**Finding a crystal with a wanted band gap among crystals that contain selenium**

Using GPAW with r2SCAN+D3(BJ), the band gap is calculated for one candidate at a time, to find which of 10 crystals that contain selenium has a value of 1.18 eV, within 0.06 eV.

For each candidate, the mean nearest-neighbour distance has been calculated before, and the values are given in the table below.

```
candidate	structure	mean nearest-neighbour distance (Å)
W4TeSe4S3	P3m1	2.4956
TaWSe3S	Pm	2.4920
TaSnSe4	P-3m1	2.6464
NbPt2Te3Se3	P3m1	2.6173
HfTiSn2Se3S5	Pm	2.5385
Hg2TeSe	R3m	2.7107
Ga4TeSe3	Pm	2.4668
Hf2SeS3	Cm	2.5581
SeO2	Aea2	1.6312
LiAlCd2Se4	I-42m	2.4726
```

Among crystals that contain selenium, the band gap has mostly been found to decrease as the mean nearest-neighbour distance becomes larger in earlier results, so this helped decide which candidate to try next.

Starting with NbPt2Te3Se3, the band gap comes out as 0.00 eV. The value is too low. The next choice is therefore Ga4TeSe3, which has a smaller mean nearest-neighbour distance of 2.4668 Å, and its result is 1.13 eV. With this value inside the tolerance, this crystal is the one that was looked for.